Using LDA in the unnamed plane-wave code, I searched for the uniaxial strain along x at which ZnS (wurtzite) has a pressure of 1.0 GPa, to within 0.1 GPa. The available runs cover -3, -2.4, -1.8, -1.2 and −0.6 % and nothing in between.

My first calculation is at −3 %. It gives 2.7 GPa. At this point the value was too high, and it is known that stretching a crystal lowers the pressure in it. Following that, I tried −1.8 %, which gave 1.6 GPa.

The linear estimate from the last two points is −1.15 %. I take −1.2 % as the nearest available setting. It gives 1.0 GPa. So the answer is −1.2 %, where the value is 1.0 GPa, close enough to 1.0 GPa. I needed three runs.

All runs described above are listed below in the order I made them.

```
strain (%)  pressure (GPa)
−3                     2.7
−1.8                   1.6
−1.2                   1.0
```